The question here is at which shear strain between [110] and [001] the c-axis lattice thermal conductivity at 300 K of B2SbP (P-4m2) comes within 0.1 W/(m K) of 148.6 W/(m K). I answered it with PET-MAD-S 1.6 calculations in UPET 0.3.1. My runs can be set up at 0, +1.12, +2.25 and +3.38 % and nowhere else.

I started at 0 %, which gives 160.4 W/(m K). My first run used a setting at one end of the range, and its value came out too high. That leaves only the settings on one side, so I ran +1.12 % next. It gives 150.1 W/(m K). The change went the right way but fell short. Going further, to +3.38 %, gives 148.6 W/(m K). I accepted this value, since it lies within the tolerance, and made no further runs.